The aim was to find the biaxial strain in the (001) plane for which the density of HfSi2GeO8 (I-4m2) equals 6.12 g/cm³ to within 0.01 g/cm³. To this end, PBEsol calculations were run with GPAW 26.7.0. Calculations can be performed only at the following settings: -3, -2, -1 and 0 %.

The starting point was −2 %, for which 6.05 g/cm³ was found.

So far the result is too low. It is known that stretching a crystal usually lowers its density. Accordingly, −3 % is chosen as the next setting, and 6.12 g/cm³ is obtained. The target of 6.12 g/cm³ is thus met within the tolerance, and the search is ended after two runs.